Screening crystals that contain aluminium by minimum optical phonon frequency

We look for a crystal among 12 crystals that contain aluminium with a minimum optical phonon frequency of 200.1 cm⁻¹. A deviation of up to 8.0 cm⁻¹ is accepted. Each candidate is calculated separately with VASP at the PBEsol level.

Earlier calculations cover the volume per atom of each candidate. The values are collected in this table.

```
candidate    structure  volume per atom (Å³)
ScAl2N3           Immm                  9.36
NbAlO4            C2/c                  9.39
AlGaIn2N4           Pm                 13.14
Al2GaInN4          R3m                 11.89
AlGa3Bi2As2         Cm                 26.92
Al4GaSb2As3      I-4m2                 25.22
Al2InAs3          Imm2                 24.51
Al3In2P5          Imm2                 22.25
Al2MoO6          P-31m                  9.31
Sc3AlN4           C2/m                 10.52
YAl2Si2          P-3m1                 19.63
Al3PtRu2          Cmmm                 13.40
```

We pick candidates using earlier results for crystals that contain aluminium. In that group, a larger volume per atom mostly means a lower minimum optical phonon frequency. First up is AlGa3Bi2As2, with a minimum optical phonon frequency of 31.9 cm⁻¹. The value falls short. Al2GaInN4 has a smaller volume per atom, namely 11.89 Å³. We calculate it and get 83.9 cm⁻¹. Below target. The next choice is Al2MoO6, with a smaller volume per atom of 9.31 Å³. Its result is 255.7 cm⁻¹. A straight line through the last two points hits the target near a volume per atom of 10.14 Å³. The best remaining match is Sc3AlN4, at 10.52 Å³. Its result is 199.4 cm⁻¹. Result: Sc3AlN4 gives 199.4 cm⁻¹, which meets the target.